At which pressure does the lattice parameter c of Ga2SeS (P-6m2) reach 15.307 Å, within 0.030 Å? This is answered here by calculations with r2SCAN+rVV10 in the unnamed code. For reference, the available settings are 0, 1, 2 and 3 GPa, and no others.

We begin at 1 GPa, which gives 15.532 Å.

A value that is too high calls for a change of setting, and pressure usually shortens the lattice parameters. The next choice is 2 GPa, with a result of 15.324 Å. The value is now close enough to 15.307 Å, and the search ends after two runs.